We searched for the biaxial strain in the (100) plane that brought the minimum direct gap of Zn3CdSe4 (Pmm2) to 0.698 eV, to within 0.030 eV, using PBE calculations in VASP. Only a fixed set of settings was available for the simulations: 0, +1.2, +2.4 and +3.6 %.

The first run, at 0 %, gave 0.874 eV. Since the first run, at one end of the settings, had landed too high, the remaining candidates all lay on one side of it. The calculation at +1.2 % followed and returned 0.754 eV. That step went the right way but not far enough, so the next run was at +3.6 %, further on. It gave 0.503 eV. The target lay between the results at +1.2 % and +3.6 %, so the next run was at +2.4 %, between them. It gave 0.629 eV. No setting hit the mark. The neighbours +1.2 % and +2.4 % bracketed 0.698 eV, yet both missed by more than the tolerance allowed. Of the two, +1.2 % came closest, with 0.754 eV, and a straight line through both results crossed the target near +1.7 %.